Calculations with vdW-DF-cx in SIESTA are used to find the biaxial strain in the (001) plane that brings the strain normal to the plane of ZrO2 (P4_2/nmc) to −0.4 %, within 0.1 %. Calculations can be done at -2, -1, +1 and +2 % and at no other setting.

At −2 %, the first run gives 1.0 %. It is known that a crystal that is stretched in a plane usually gets thinner across it. With the current value too high, the search continues at −1 %, which yields 0.4 %. A linear estimate from the last two runs puts the target at about +0.3 %. The nearest available setting, +1 %, gives −0.4 %. This is within the tolerance, and the search ends.